Finding the biaxial strain in the (001) plane that gives BaZr2SnO6 (Pmm2) the wanted band gap

We want the biaxial strain in the (001) plane that brings the band gap of BaZr2SnO6 (Pmm2) to 4.867 eV, allowing 0.006 eV either way. Calculations with PBE0@PBE in GPAW settle this. The crystal structures used here had been relaxed beforehand with r2SCAN. The settings we can compute are limited to -1, -0.5, 0, +0.5 and +1 %.

At 0 %, the first run gives 4.842 eV. This is below the target, and one point is not enough to show which way to move. A second run at +1 % gives 4.778 eV. A straight line through the last two runs reaches the target at about -0.39 %. The nearest available setting is -0.5 %, which gives 4.865 eV. This meets the target of 4.867 eV within the tolerance, so no further runs are needed.